# Finding the pressure at which MoS2 (R3m) reaches a target band gap

This section seeks the pressure that brings the band gap of MoS2 (R3m) to 0.60 eV, within 0.01 eV. The calculations are done with PBE+D3(BJ) in GPAW. Only the settings 0, 0.5, 1, 1.5 and 2 GPa were available for the runs.

The first run, at 0 GPa, gives 0.75 eV.

A value that is too high at an end of the range leaves just one direction to go. So the search moves to 0.5 GPa. This run gives 0.70 eV.

According to a linear estimate from the last two runs, the target lies near 1.50 GPa. The closest available setting, 1.5 GPa, gives 0.63 eV.

The last two runs, joined by a straight line, place the target at about 1.93 GPa. At 2 GPa, the nearest setting to that, the result is 0.60 eV.

With this value inside the tolerance, the search is complete after four runs.